## Search over share of Ni replaced by Pt for a chosen mean nearest-neighbour distance in AlNi (CsCl type)

Runs with PET-OMAD-S in UPET are used to locate the share of Ni replaced by Pt at which the mean nearest-neighbour distance of AlNi (CsCl type) equals 2.569 Å, within 0.010 Å. Only the following settings are open for runs: 0, 25, 50, 75 and 100 %.

Initial setting 0 %. Result: 2.480 Å.

The starting setting was the end of the available range, and its value was too low. The search can move in one direction only. Next: 50 %, giving 2.592 Å.

Between 0 % and 50 %: next setting 25 %, result 2.534 Å.

25 % and 50 % are adjacent settings. The target 2.569 Å lies between their results, but neither is within tolerance. Closest: 50 %, with 2.592 Å. Linear interpolation between the two reaches the target at about 40 %.